Which of 8 crystals that contain cadmium has an effective hole mass of 1.105 mₑ, within 0.020 mₑ? We calculate the effective hole mass candidate by candidate with LDA in GPAW 26.7.0. The crystal structures stem from an earlier relaxation with rev-vdW-DF2. We take the band gap of each candidate from earlier calculations and collect it in the table below.

```
candidate	structure	band gap (eV)
CdSnF4	R-3m	2.05
CdSnI3Br	Cm	1.54
Mg2CdSnO4	Pm	0.50
CdPbSe2	P3m1	0.75
CdSnIBr3	Cm	1.87
CdPb3O4	P4mm	1.27
CdSnI2Br2	C2/m	1.59
CdSn3O4	P4mm	0.43
```

The choice follows a trend seen in earlier results for crystals that contain cadmium. Those with a larger band gap mostly also have a larger effective hole mass.

The search opens with CdSnI3Br. Its effective hole mass is 0.935 mₑ.

To raise the result, we pick CdSnI2Br2, whose band gap is larger at 1.59 eV. The calculation gives 0.962 mₑ.

Since the result is too low, we go to a larger band gap: CdSnIBr3, at 1.87 eV, gives 1.107 mₑ.

That is within the tolerance, so the search has found its crystal.